Finding the biaxial strain in the (010) plane at which WMo3S8 (Imm2) reaches a target in-plane stress

We want an in-plane stress of 1.5 GPa for WMo3S8 (Imm2), within 0.3 GPa. The setting to change is the biaxial strain in the (010) plane. All runs are PET-OMat-S+D3(BJ) calculations in UPET. The available settings are -1, -0.5, +0.5 and +1 %. Runs at any other setting are not possible.

At +1 %, the first run gives 2.6 GPa. The last run gives a value that is too high. The next setting follows from the fact that more stretching needs more tensile stress. It is +0.5 %, and it gives 1.4 GPa. The result lies within the tolerance of the target value. We stop.